### Selection from crystals of space group Pm by density

A crystal with a density of 6.1 g/cm³, within 0.2 g/cm³, was sought among 13 crystals of space group Pm. The density was calculated for one candidate after another with MACE-MPA-0 in MACE. Below, each candidate is given with its mean atomic mass, which was known in advance.

| candidate | mean atomic mass (u) |
|---|---|
| Mg2In2HgSi | 84.5 |
| Ti3NiSi4 | 39.3 |
| Zr3NiSi4 | 55.6 |
| TiNb3Ru5Mo | 92.8 |
| Mg3CdCu4O8 | 35.5 |
| MgZn3Cd2O6 | 45.1 |
| Mg2Sn2SeS3 | 57.6 |
| ZrPt7Si8 | 105.1 |
| Cu2H2SO | 29.5 |
| NiCuAg4Sn2 | 98.9 |
| Ga4SbAs2P | 72.7 |
| Hf3NiSi4 | 88.3 |
| Pd3PtSi2Ge2 | 89.5 |

In the search, use was made of earlier results for crystals of space group Pm, which show that a higher density is mostly found together with a higher mean atomic mass. First, Pd3PtSi2Ge2 was calculated, with a result of 9.5 g/cm³. Too high a result was obtained, and the next candidate, Zr3NiSi4, was picked for its lower mean atomic mass of 55.6 u. Its result is 5.6 g/cm³. A straight line through the last two results puts the target at a mean atomic mass of about 59.9 u. Of the candidates left, Mg2Sn2SeS3 comes nearest (57.6 u), and it gave 4.3 g/cm³. For Mg2Sn2SeS3, the result went the wrong way, which shows that the mean atomic mass does not decide everything. The search was continued from there. To bring the result up, Mg2In2HgSi was taken next, as its mean atomic mass of 84.5 u is higher. It gave 6.1 g/cm³. This agrees with the target of 6.1 g/cm³ within the tolerance, and the search was concluded with this crystal. In total, four runs were made.